# Dependence of the band gap of ZrO2 (P2_1/c) on strain along [100] under uniaxial stress

Calculations with rVV10 in VASP 6.6.1 serve to find the strain along [100] under uniaxial stress that brings the band gap of ZrO2 (P2_1/c) to 3.661 eV, to within 0.004 eV. The calculations rest on structures relaxed earlier with r2SCAN. Calculations are available only at -2.4, -1.2, 0, +1.2 and +2.4 %, so the answer must be chosen from these settings.

The first run, at -2.4 %, gives 3.701 eV.

A value above the target at the extreme first setting leaves only the settings on one side. Of these, -1.2 % comes next and yields 3.670 eV.

As the previous step helped but did not suffice, the setting is moved on to +1.2 %. The result is 3.631 eV.

The runs at -1.2 % and +1.2 % fall on either side of the target. A run at 0 %, lying between the two, gives 3.648 eV.

Between the neighbouring settings -1.2 % and 0 % the result crosses 3.661 eV, but no available setting lands within the tolerance. The closest is -1.2 %, at 3.670 eV. A linear estimate puts the crossing at about -0.7 %.